GaInCu2S4 (I-4): solving for the strain along [110] under uniaxial stress that yields a given volume per atom

Goal of this workflow: a volume per atom of 19.583 Å³ (within 0.010 Å³) for GaInCu2S4 (I-4), reached by adjusting the strain along [110] under uniaxial stress. Each run is a PET-OMAD-S calculation in UPET 0.3.1. The set of settings that can be run is fixed to -1.5, -0.75, 0, +0.75 and +1.5 %.

At 0 %, the first calculation comes out at 19.495 Å³. Running +0.75 % next gives 19.542 Å³. This setting was chosen because the value was too low and stretching a crystal usually gives it more volume. A linear estimate from the last two runs suggests +1.40 %. The nearest setting on offer is +1.5 %, and it gives 19.589 Å³. The result falls within the tolerance, which completes the search.